The question is at which biaxial strain in the (111) plane the mean nearest-neighbour distance of Sn (diamond) comes to 2.810 Å, within 0.001 Å. It is settled by GFN1-xTB calculations run in tblite 0.8.0. We can run at -1, -0.5, 0, +0.5 and +1 %, nothing in between.

A first calculation at 0 % yields 2.817 Å. Current result too high, and stretching a crystal usually moves its atoms apart, so the search moves to -1 %. Result: 2.805 Å. By a straight line through the last two points, the target lies at about -0.58 %. The run at -0.5 %, the closest setting available, gives 2.811 Å. Target reached within the tolerance after three runs, so no further runs are needed.